For ScAl2InO6 (R3), which share of Al replaced by Ga gives a lattice parameter a of 5.214 Å, to within 0.006 Å? Calculations with PBE, run in VASP, will tell us. Calculations are possible at 0, 25, 50, 75 and 100 %, but not at any setting in between.

The first calculation is made at 100 % and gives 5.280 Å. At the extreme setting the value is too high. With no setting further out to try, the search has to continue on the opposite side, and 75 % is the next candidate. Its result is 5.249 Å.

From a straight line through the two most recent points, the target lies near 47 %. At 50 %, the nearest available setting, the result is 5.217 Å. The target of 5.214 Å is met within the tolerance, and the search ends here.